### Search of films with (11-20) faces that contain antimony by electron affinity

Which of 10 films with (11-20) faces that contain antimony has an electron affinity of 3.83 eV, within 0.03 eV? The electron affinity is calculated for one candidate at a time, with PBEsol in GPAW. Earlier calculations give the band gap of each candidate. The table lists them.

| candidate | crystal structure | film | band gap (eV) |
|---|---|---|---|
| AlGaSbAs(11-20) | R3m | 10.5 Å | 0.5 |
| In2SbAs(11-20) | R3m | 4.5 Å | 1.3 |
| Ga3Sb2As(11-20) | P3m1 | 6.3 Å | 0.0 |
| GaAlSb2(11-20) | R3m | 4.3 Å | 1.2 |
| Al2GaSb3(11-20) | P3m1 | 4.4 Å | 1.3 |
| AlGa3Sb4(11-20) | P3m1 | 8.6 Å | 0.9 |
| AlGaBSb3(11-20) | P3m1 | 4.1 Å | 1.2 |
| Ga2SbAs(11-20) | P3m1 | 8.3 Å | 1.0 |
| In4BiSbP2(11-20) | – | 9 Å, Bi at the surface | 0.9 |
| BiSb(11-20) | R3m | 13.3 Å | 0.2 |

We choose by band gap. For films with (11-20) faces that contain antimony, a larger band gap has mostly gone with a smaller electron affinity.

The calculation for In2SbAs(11-20) comes first. It gives an electron affinity of 3.71 eV.

Too low. Next is GaAlSb2(11-20), whose band gap is smaller (1.2 eV). The result is 3.83 eV.

The result meets 3.83 eV. This is the crystal we sought, found after two runs.